We look for the pressure at which KLaHf2O6 (Fm-3m) has a lattice parameter a of 8.1092 Å. A result within 0.0090 Å of this counts as a match. All runs use MACE-MPA-0 in MACE 0.3.16. Only the following settings are open to us for calculations: 0, 3, 6, 9 and 12 GPa. Any answer must come from one of these.

Our first calculation is at 0 GPa, and the result is 8.2462 Å. The value so far is too high. We know that pressure usually shortens the lattice parameters, so the next setting should lie on the side this points to. We try 3 GPa, which gives 8.1982 Å. A linear estimate from the last two runs puts the target at about 8.6 GPa. The nearest setting we can use is 9 GPa, which gives 8.1119 Å. That result lies within the tolerance, and we can stop here. The search took three runs.

The following table gathers the runs we have just walked through, from first to last.

```
pressure (GPa)   a (Å)
0               8.2462
3               8.1982
9               8.1119
```